The question for Ge (diamond) is at which strain along [110] under uniaxial stress its mean nearest-neighbour distance reaches 2.4585 Å, within 0.0005 Å. We answer it with PBEsol calculations in Quantum ESPRESSO. The settings available for runs are -1, 0, +1 and +2 %, and only those.

At +1 %, the first result is 2.4569 Å. So far the result is too low. We know that stretching a crystal usually moves its atoms apart, so that points to +2 % as the next setting. It gives 2.4582 Å. Good enough: it is inside the tolerance band around 2.4585 Å, so no further runs are needed.